**Fermi velocity among crystals that contain phosphorus**

The question addressed here is which of 9 crystals that contain phosphorus has a Fermi velocity of 3.7 ×10⁵ m/s, within 0.1 ×10⁵ m/s. The Fermi velocity is calculated for one candidate at a time with revPBE in GPAW 26.7.0. Prior to these calculations, the structures were relaxed with PBE. The mean atomic mass of each candidate is already known and is listed in the following table.

```json
[
  {"candidate": "InCuPCl", "structure": "P-6m2", "mean atomic mass (u)": 61.20},
  {"candidate": "Cr2BiP", "structure": "P-6m2", "mean atomic mass (u)": 85.99},
  {"candidate": "NaInPCl", "structure": "P-6m2", "mean atomic mass (u)": 51.06},
  {"candidate": "MnCrP2", "structure": "P-3m1", "mean atomic mass (u)": 42.22},
  {"candidate": "SnP", "structure": "rock salt", "mean atomic mass (u)": 74.84},
  {"candidate": "LiInPCl", "structure": "P-6m2", "mean atomic mass (u)": 47.05},
  {"candidate": "InAgPCl", "structure": "P-6m2", "mean atomic mass (u)": 72.28},
  {"candidate": "Cr2AsP", "structure": "P-6m2", "mean atomic mass (u)": 52.47},
  {"candidate": "MnMoP2", "structure": "P-3m1", "mean atomic mass (u)": 53.21}
]
```

Earlier results for crystals that contain phosphorus show that those with a higher mean atomic mass mostly have a higher Fermi velocity, and this tendency guides the choice of candidates.

1. The search begins with LiInPCl, for which the calculation gives 2.2 ×10⁵ m/s.
2. Because this value is below the target, the next calculation concerns MnMoP2, whose mean atomic mass is higher, at 53.21 u. It returns 3.8 ×10⁵ m/s.

The value lies within the tolerance of the target, and the crystal sought has been identified after two runs.